The task is to find which of 11 crystals that contain sodium has an effective electron mass of 0.215 mₑ, within 0.030 mₑ. The effective electron mass is computed with r2SCAN+rVV10 in VASP, one candidate at a time. For each candidate we already have the minimum direct gap from previous calculations, as listed here:

```
candidate                  minimum direct gap (eV)
NaTl2RhF6 (Fm-3m)                            2.370
NaLiTa2O6 (Amm2)                             3.379
Na2AlGaS4 (I-4)                              3.776
NaTlS2 (R-3m)                                1.205
NaCdF3 (cubic perovskite)                    5.212
NaReO4 (I4_1/amd)                            4.193
KNaTa2O6 (Amm2)                              2.842
RbNaTa2O6 (Amm2)                             2.797
Na3SbO4 (P-43n)                              2.947
NaAuC2N2 (R-3)                               1.526
NaCuI2 (R-3m)                                1.970
```

In earlier results for crystals that contain sodium, candidates with a larger minimum direct gap mostly showed a larger effective electron mass. That trend guides the selection here. The calculation for Na2AlGaS4, our first candidate, returns 0.312 mₑ. To bring the value down toward the target, we try a smaller minimum direct gap. NaLiTa2O6, at 3.379 eV, gives 0.485 mₑ. The rule of thumb failed for NaLiTa2O6, whose result moved away from the target. Minimum direct gap is only part of the picture, and the search goes on. To bring the value down toward the target, we try a smaller minimum direct gap. Na3SbO4, at 2.947 eV, gives 0.421 mₑ. According to a straight line through the two most recent results, the target corresponds to a minimum direct gap of about 1.557 eV. The candidate closest to this value is NaAuC2N2, with 1.526 eV, and it produces 0.224 mₑ. This crystal meets the target of 0.215 mₑ within the tolerance, so it is the one we were looking for, found after four runs.